Which of 9 crystals that contain aluminium has an effective hole mass of 2.42 mₑ, within 0.05 mₑ? Candidates are calculated one at a time with MS2 using VASP 6.6.1. The input structures had been relaxed with PBEsol.

The following values of the band gap were calculated earlier. There is one per candidate.

| candidate | band gap (eV) |
|---|---|
| Sc2AlIn2N5 (Cm) | 2.21 |
| Al7GaSb4As4 (Cm) | 0.81 |
| La2ScAlO6 (Cm) | 3.35 |
| ScAlBi2O6 (R3) | 1.87 |
| AlGa4InN6 (P3m1) | 1.10 |
| AlGaInAs3 (Imm2) | 0.93 |
| VAlO4 (I4_1/a) | 2.10 |
| AlGaInP3 (Imm2) | 1.84 |
| Al4SbAs3 (I-42m) | 1.51 |

Earlier results for crystals that contain aluminium show a trend. Those with a larger band gap mostly have a larger effective hole mass. This trend guides the choice of candidates. The search starts with AlGaInP3. The result is 0.28 mₑ. This lies below the target. Next is La2ScAlO6, whose band gap is larger, at 3.35 eV. Its result is 2.45 mₑ. The result is within the tolerance of the target. This crystal is the answer, found after two runs.